The task here is to find the pressure that brings the change in volume per atom of Ti2CS2 (I4/mmm) to −12.44 %, with a tolerance of 0.40 %. The answer comes from calculations with PBE+D3(BJ) using VASP. Calculations are available only at the following settings: 2, 4, 6 and 8 GPa.

Our starting point is 4 GPa, which gives −7.61 %. The result is too high, but one run says nothing about the direction. A second run at 8 GPa gives −12.17 %. With this, the target of −12.44 % is met within the tolerance, and the search is complete.